Finding the biaxial strain in the (100) plane that gives Zr2Sn3Se10 (C2/m) a target volume per atom

This workflow looks for the biaxial strain in the (100) plane that brings the volume per atom of Zr2Sn3Se10 (C2/m) to 25.62 Å³, with a tolerance of 0.05 Å³. The calculations use PBE+D3(BJ) in VASP 6.6.1. Calculations are possible at 0, +1, +2 and +3 %. Settings in between these values are not covered.

At +1 %, the first calculation gives 25.48 Å³.

Because stretching a crystal usually gives it more volume, and the value so far is too low, the workflow moves to +2 %. This run gives 25.73 Å³. The target of 25.62 Å³ lies between the results for +1 % and +2 %, which are neighbouring settings, but neither result is within the tolerance. The closest is +2 %, with 25.73 Å³. A straight line between the two results reaches the target at about +1.6 %.